The aim is to find the pressure at which Sr2ZrTiO6 (Amm2) has a band gap of 2.575 eV, to within 0.009 eV. Each run uses PBEsol in VASP 6.6.1. The accessible settings are limited to 0, 2, 4 and 6 GPa.

Starting at 0 GPa, the calculation returns 2.756 eV. A value too high at the extreme setting leaves settings on one side only. Of these, 4 GPa comes next. Its result is 2.627 eV. The last two runs, joined by a straight line, meet the target near 5.6 GPa. Of the available settings, 6 GPa is closest. It gives 2.574 eV. This meets the tolerance. The search is complete.